The minimum direct gap of crystals of space group C2/m and the search for a target value

Among 10 crystals of space group C2/m, we search for one with a minimum direct gap of 2.47 eV within 0.10 eV, calculating each candidate separately with LDA in FLEUR. Before these calculations, the structures were relaxed with a different method, PBEsol.

The candidates and their known mean atomic masses are listed in the table.

```
candidate  mean atomic mass (u)
Mg3ZnSe4                   56.8
KY2AgO4                    48.6
Ba2TaBiO6                  76.1
GeSn3O8                    46.4
Mg5CdO6                    27.5
GaAl3N4                    25.8
Sc2O3                      27.6
ZrHf2GeO8                  54.1
Mg3ZnS4                    33.3
Mg3ZnO4                    25.3
```

Among crystals of space group C2/m, a higher mean atomic mass has mostly come with a smaller minimum direct gap in earlier results. The search used this to decide which candidate to try.

The first calculation, for Sc2O3, gives 3.85 eV. The value lies above the target. The next candidate, KY2AgO4, has a higher mean atomic mass of 48.6 u and gives 2.44 eV. This crystal is therefore the one the search was looking for.